**Search among crystals of space group P6_3/mmc for a target band gap**

This search goes through 12 crystals of space group P6_3/mmc to find a band gap of 1.554 eV within 0.100 eV. The calculations use r2SCAN+D4 in the unnamed code, one candidate at a time. The volume per atom of each candidate is known from earlier calculations. The values are listed below.

```
candidate  volume per atom (Å³)
Zn2AlInO5                 11.26
AlAuS2                    19.14
LiAlS2                    19.27
AlN                        9.63
InCuO2                    13.56
InSe                      29.95
AlAgS2                    19.39
GaN                       11.07
Mg2AlInO5                 11.24
AlCuS2                    18.26
GaSe                      24.70
InCuSe2                   26.05
```

For crystals of space group P6_3/mmc, earlier results link the volume per atom to the band gap. Those with a larger volume per atom mostly have a smaller band gap. The search makes use of this trend.

Starting with AlN, the result is 4.098 eV. Too high a result calls for a larger volume per atom. The candidate InCuSe2, at 26.05 Å³, gives 0.637 eV. Drawing a straight line through the last two results gives a volume per atom near 21.70 Å³. AlAgS2, with a volume per atom of 19.39 Å³, is the nearest candidate left and yields 2.075 eV. This result is too high, so the next candidate should have a larger volume per atom. It is GaSe, with a volume per atom of 24.70 Å³, and gives 1.507 eV. This crystal meets the target within the tolerance. The search is complete.